## Candidates from zinc-doped crystals that contain nitrogen with a prescribed maximum gap near the Fermi level

This section describes a search among 10 zinc-doped crystals that contain nitrogen for a maximum gap near the Fermi level of 0.850 eV (tolerance 0.100 eV). Candidates were calculated sequentially with r2SCAN in VASP. For reference, the values of change in volume per atom obtained in earlier calculations are summarised below for all candidates.

```
candidate	crystal structure	defect	change in volume (%)
Si3N4	P31c	Zn-doped, cell of 28 atoms	2.696
CuCSN	P6_3mc	Zn-doped, cell of 32 atoms	1.085
Al2GaIn3N6	P3m1	Zn-doped, cell of 36 atoms	-2.094
InAlN2	P3m1	Zn-doped, cell of 32 atoms	-2.179
AlIn3N4	P-43m	Zn-doped, cell of 32 atoms	1.079
AlGaB4N6	Pm	Zn-doped, cell of 24 atoms	5.976
ScAlInN3	P3m1	Zn-doped, cell of 24 atoms	1.365
AlBN2	R3m	Zn-doped, cell of 28 atoms	0.626
GaInN2	R3m	Zn-doped, cell of 28 atoms	-2.222
Li3BN2	P4_2/mnm	Zn-doped, cell of 24 atoms	7.383
```

Previous results for zinc-doped crystals that contain nitrogen show a general tendency for the maximum gap near the Fermi level to be larger when the change in volume per atom is larger, and candidates were chosen with this in mind. We began with Zn-doped Si3N4, obtaining a maximum gap near the Fermi level of 4.586 eV. Since the result is too high, a candidate with a smaller change in volume per atom was selected, namely Zn-doped GaInN2 (-2.222 %), which gives 0.631 eV. The last two results, connected by a straight line, point to a change in volume per atom of around -1.950 %. Of those remaining, Zn-doped Al2GaIn3N6 lies nearest at -2.094 % and yields 0.839 eV. This crystal is therefore the one sought, and the search ends here.